I wanted to find which of 10 crystals of four elements has a bulk modulus of 161.2 GPa, within 5.0 GPa, calculating the bulk modulus for one candidate at a time with PET-OMAD-S in UPET 0.3.1. The mean nearest-neighbour distance of each candidate is known from earlier calculations and is listed below.

```
candidate    structure  mean nearest-neighbour distance (Å)
PdPt3Si2Ge2         Cc                                 2.45
Al4In4Sb7As       Fmm2                                 2.66
TlBiTeSe           R3m                                 3.05
Y3Al3In2N8          Cm                                 2.17
Ag2SbPS4          C2/m                                 2.58
Sc2Zn2CdPt        Amm2                                 2.69
AlGa2In2Sb5        R3m                                 2.69
ZrNb2Mo3N6        P3m1                                 2.18
HgPb2TeS2         P3m1                                 2.73
Mg6TeSe2S3          Cm                                 2.50
```

To choose among the candidates, I rely on earlier results for crystals of four elements, which show that those with a larger mean nearest-neighbour distance mostly have a lower bulk modulus.

I began with Sc2Zn2CdPt, whose bulk modulus I calculated as 106.5 GPa. To bring the value up, I picked Mg6TeSe2S3, with a smaller mean nearest-neighbour distance (2.50 Å), and got 47.6 GPa. Against the rule of thumb, Mg6TeSe2S3 moved away from the target. Since the mean nearest-neighbour distance does not decide everything, I carried on. Since the value falls short of the target, I took Y3Al3In2N8, whose mean nearest-neighbour distance is smaller at 2.17 Å. The result was 161.9 GPa. This is the crystal the search was meant to find, and no further candidates need checking.